### Transverse strain of AlGa3SbAs3 (Cm) as a function of strain along [001] under uniaxial stress

The question is at which strain along [001] under uniaxial stress the transverse strain of AlGa3SbAs3 (Cm) reaches -0.36 %, within 0.04 %. We answer it with r2SCAN calculations in VASP. Only the settings -1.6, -0.8, +0.8 and +1.6 % can be used here, so any value in between has to be judged from these runs.

At +0.8 %, the result is -0.18 %. At this point the result is too high. It is known that a crystal that is stretched in one direction usually shrinks across it. Following that, the next run uses +1.6 %, and the value there is -0.35 %. This is acceptably close to the target of -0.36 %, so the search is complete.